# In search of the right biaxial strain in the (001) plane: the mean nearest-neighbour distance of Ni4Si3Ge (Pm)

The aim here is to find the biaxial strain in the (001) plane at which Ni4Si3Ge (Pm) attains a mean nearest-neighbour distance of 2.3237 Å, to within 0.0010 Å. The answer comes from calculations with PET-OMat-S, run in UPET 0.3.1. Calculations are available only at the following settings: 0, +1, +2 and +3 %.

An initial run is made at +1 %, and it gives 2.3107 Å. It is well established that stretching a crystal usually moves its atoms apart. As the current result was too low, the setting +2 % was the sensible next choice, and it returned 2.3171 Å. A linear estimate from the two most recent results points to roughly +3.0 %. The closest setting that can be used is +3 %, and it yields 2.3232 Å. That is close enough to the target of 2.3237 Å, so the search stops after three runs.